The search looks for the strain along [100] under uniaxial stress that brings the density of Sb4Se3SI4 (Pm) to 5.81 g/cm³ within 0.01 g/cm³, using PBE+D3(BJ) calculations in VASP 6.6.1. Only the settings -2, -1, 0, +1 and +2 % are available for runs.

Starting at 0 %, the result is 5.78 g/cm³. It is known that stretching a crystal usually lowers its density. As the value so far is too low, -2 % is chosen next and yields 5.83 g/cm³.

The last two runs give a linear estimate of about -1.2 %, so the next run is at -1 %, the nearest available setting. It gives 5.81 g/cm³. The result lies within the tolerance of the target, and the search stops after three runs.